Which of 8 aluminium-doped crystals has a substitution energy of -0.895 eV, within 0.090 eV? The substitution energy is computed one candidate at a time with MACE-MPA-0 in MACE 0.3.16.

Here are the candidates with their change in volume per atom, taken from earlier calculations:

```
candidate,crystal structure,defect,change in volume (%)
Au,fcc,"Al-doped, cell of 27 atoms",-0.486
FeNiB2,Amm2,"Al-doped, cell of 24 atoms",1.024
Co4Si3Ge,R3,"Al-doped, cell of 32 atoms",1.640
Ga2InAu2,P6_3/mmc,"Al-doped, cell of 30 atoms",-1.594
Ga2InCuO4,P-6m2,"Al-doped, cell of 32 atoms",-0.993
MgHgS2,P-4m2,"Al-doped, cell of 32 atoms",-1.903
ZnSe,zinc blende,"Al-doped, cell of 32 atoms",-0.478
Si5GeN8,I-4,"Al-doped, cell of 56 atoms",0.513
```

Earlier results for aluminium-doped crystals show that a larger change in volume per atom mostly goes with a higher substitution energy, which guides the choice here.

First candidate Al-doped Ga2InCuO4, result -2.718 eV.

Too low. A larger change in volume per atom should help, so the next candidate is Al-doped Si5GeN8, with a change in volume per atom of 0.513 %. It gives 0.188 eV.

Above the target. A smaller change in volume per atom is tried with Al-doped ZnSe (-0.478 %), which gives 0.162 eV.

Since the value is too high, the next candidate is Al-doped Au, whose change in volume per atom is smaller (-0.486 %). Result: -0.865 eV.

It matches -0.895 eV, which ends the search after four runs.